# The Fermi velocity of crystals of the Cu3Au type: looking for a target value

The question in this section is which of 8 crystals of the Cu3Au type has a Fermi velocity of 2.919 ×10⁵ m/s, to within 0.400 ×10⁵ m/s. The Fermi velocity was calculated one candidate at a time with r2SCAN in Quantum ESPRESSO. The geometries come from an earlier relaxation with PBEsol.

The mean atomic mass of each candidate is already known and is listed in the table below.

\begin{tabular}{lr}
\hline
candidate & mean atomic mass (u) \\
\hline
Al3Ag & 47.2 \\
TiCo3 & 56.2 \\
Ni3Si & 51.0 \\
NbCo3 & 67.4 \\
Al3Cu & 36.1 \\
Al3Rh & 46.0 \\
LiAl3 & 22.0 \\
ZnAu3 & 164.1 \\
\hline
\end{tabular}

For crystals of the Cu3Au type, earlier results suggest that a higher mean atomic mass usually goes with a lower Fermi velocity. This trend helped to decide which candidate to try next.

I began with LiAl3, which gives 12.590 ×10⁵ m/s. As this is too high, a crystal with a higher mean atomic mass was needed, and NbCo3, at 67.4 u, gives 2.905 ×10⁵ m/s. This is within the tolerance, so this crystal is the one that was being looked for.